At what biaxial strain in the (10-10) plane does the in-plane stress of NaFeN (P6_3mc) reach 1.47 GPa, within 0.10 GPa? Calculations with PET-OMat-S+D3(BJ) in UPET 0.3.1 answer this question. Calculations can be run only at the settings -1, -0.5, +0.5 and +1 %.

Starting at -1 %, we obtain -1.17 GPa. The current value is too low. Since more stretching needs more tensile stress, the setting should move accordingly. The next run uses +0.5 %. Its value is 0.78 GPa. By a linear estimate, the target lies at about +1.03 %. The closest setting we can use is +1 %, which gives 1.42 GPa. With this result the target is met within the tolerance. In total the search took three runs.

The runs discussed so far are summarised in the table below, in the sequence in which they were performed.

| strain (%) | in-plane stress (GPa) |
|---|---|
| -1 | -1.17 |
| 0.5 | 0.78 |
| 1 | 1.42 |